# Tuning the lattice parameter c of SiO2 (P4_12_12) by pressure

At which pressure does the lattice parameter c of SiO2 (P4_12_12) come to 6.97 Å? The answer is found by calculations with PET-OMat-S in UPET 0.3.1. A deviation of up to 0.05 Å is accepted. Calculations are restricted to the settings 0, 1.5, 3 and 6 GPa.

The starting setting is 0 GPa. The calculated value there is 7.10 Å.

The current value is too high. It is known that pressure usually shortens the lattice parameters. The search therefore moves to 1.5 GPa, which gives 6.86 Å. Between 0 GPa and 1.5 GPa there is no further setting to try. The target of 6.97 Å falls between their two results, but both miss the tolerance. The best available setting is 1.5 GPa, which gives 6.86 Å. A linear estimate puts the target at roughly 0.8 GPa.